## The biaxial strain in the (001) plane that brings LaTa2AlSe8 (C2) to the wanted volume per atom

I search for the biaxial strain in the (001) plane that gives LaTa2AlSe8 (C2) a volume per atom of 28.30 Å³, within 0.08 Å³. The runs use PBE in CP2K 2026.2. The available runs cover 0, +1.5, +3 and +4.5 %, with nothing in between.

The first result, at +1.5 %, is 27.28 Å³.
So far the value comes out too low. I choose +4.5 % next because stretching a crystal usually gives it more volume, and it gives 28.31 Å³.
This lies within the tolerance, so I stop the search.